### A search over crystals that contain aluminium for a set longitudinal speed of sound

Which crystal has a longitudinal speed of sound of 7.1 km/s, within 0.2 km/s? There are 16 crystals that contain aluminium to choose from. We calculate the longitudinal speed of sound for one at a time, with PET-OMat-S in UPET.

For every candidate we already know the mean atomic mass. The table gives it.

```
candidate   structure  mean atomic mass (u)
Al2SbP           Pmm2                  51.7
Ti2AlFeO6         R-3                  27.5
AlAg7           Fm-3m                  97.8
Al2GaInSb4      I-42m                  90.7
Ta3AlRu2       P4/mmm                 128.7
Ti5Al10Rh        P4mm                  38.3
Ba2AlSb          Amm2                 105.9
NbAl2Ru3        P-3m1                  75.0
TiTaAlCo         Pmmm                  78.7
Al2GaTe2S2         Pm                  63.3
Al2CoCu        P4/mmm                  44.1
Al2In2As3P       Pmm2                  67.4
TiCrAlC         P-3m1                  34.7
Sc2AlInN4        Fmmm                  36.0
AlGa3InAs5        R3m                  72.6
BaHfAl2O6          R3                  46.6
```

Earlier results for crystals that contain aluminium show that those with a higher mean atomic mass mostly have a lower longitudinal speed of sound. We use this to choose the next candidate. We start with Al2GaInSb4. The result is 4.1 km/s. The result lies below the target. So we turn to TiCrAlC, which has a lower mean atomic mass of 34.7 u. Its value is 7.9 km/s. The last two results define a straight line. On it, the target falls at a mean atomic mass of about 46.5 u. BaHfAl2O6 comes closest, with 46.6 u, and gives 6.1 km/s. A linear estimate from the last two results gives a mean atomic mass of about 40.0 u. Among the crystals left, Ti5Al10Rh is nearest, at 38.3 u. There we get 7.1 km/s. This crystal meets the target of 7.1 km/s. We stop after four runs.